Electron affinity of films with (110) faces that contain selenium: search for a target value

The task is to find which of 11 films with (110) faces that contain selenium has an electron affinity of 3.2 eV, within 0.1 eV. The electron affinity is calculated for one candidate at a time with r2SCAN in the unnamed code.

Values of band gap for each candidate, from earlier calculations, are listed below.

```
candidate          crystal structure                     film  band gap (eV)
Rb2Se(110)              antifluorite                    5.7 Å          2.049
Sn3TeSe3S2(110)                    –   8 Å, Te at the surface          0.641
Th5Si5Se4O16(110)                  –  13 Å, Se at the surface          1.998
Bi2SeO6(110)                    Ccce                    8.0 Å          3.145
PbSe(110)                  rock salt                    8.6 Å          1.399
Pb7SeS6(110)                    C2/m                    8.3 Å          1.435
BiAsSe(110)                     Pnma                    5.2 Å          1.207
NaLuSeS(110)                  I4_1md                   11.9 Å          2.525
La2SeNF(110)                    C2/m                   15.1 Å          2.407
CuBSe2(110)                    I-42d                    5.6 Å          1.004
HgCdSe2(110)                  Pmn2_1                   11.4 Å          1.007
```

Earlier results show that electron affinities of films with (110) faces that contain selenium mostly fall as their band gaps rise. The choice of candidates follows this. First run: Rb2Se(110), with an electron affinity of 1.2 eV. Below target. Next is Sn3TeSe3S2(110), with a smaller band gap (0.641 eV). Result: 4.9 eV. From a straight line through the two most recent results, the target lies at a band gap of about 1.288 eV. The next run is therefore BiAsSe(110) (band gap 1.207 eV), giving 3.2 eV. With this result the target of 3.2 eV is met. This is the crystal sought.